To find the pressure at which ZnFeCoSi (F-43m) has a lattice parameter a of 5.751 Å, within 0.005 Å, a series of PBE calculations was run in SIESTA 5.4.2. Runs can be performed at 0, 3, 6 and 9 GPa, and at no settings in between.

The first run, at 0 GPa, gives 5.795 Å. At this point the result is too high. It is known that pressure usually shortens the lattice parameters. This points the search toward 6 GPa, where the value is 5.718 Å. A linear estimate from the last two results places the target near 3.4 GPa, so the next run is at 3 GPa, the closest available setting. It yields 5.751 Å. That value is close enough to the target of 5.751 Å, and no further runs are needed.

The table below lists all runs described above, in the order in which they were made.

| pressure (GPa) | a (Å) |
|---|---|
| 0 | 5.795 |
| 6 | 5.718 |
| 3 | 5.751 |